# Determination of the biaxial strain in the (001) plane at which Si2Ge4SnPb (Fmm2) attains a target mean nearest-neighbour distance

The biaxial strain in the (001) plane at which the mean nearest-neighbour distance of Si2Ge4SnPb (Fmm2) reaches 2.496 Å, within 0.002 Å, was sought by calculations at the PET-MAD-S 1.6 level with UPET. No runs can be carried out except at -4.5, -3, -1.5 and 0 %.

At 0 %, a value of 2.510 Å was obtained in the first run. A value that is too high has been obtained up to this point. Since stretching a crystal usually moves its atoms apart, the setting -3 % is selected next, and the result is 2.483 Å.

According to a straight line through the last two runs, the target lies at about -1.6 %. The closest setting available, -1.5 %, gave 2.496 Å. The target of 2.496 Å is thus met within the tolerance, and the search is ended after three runs.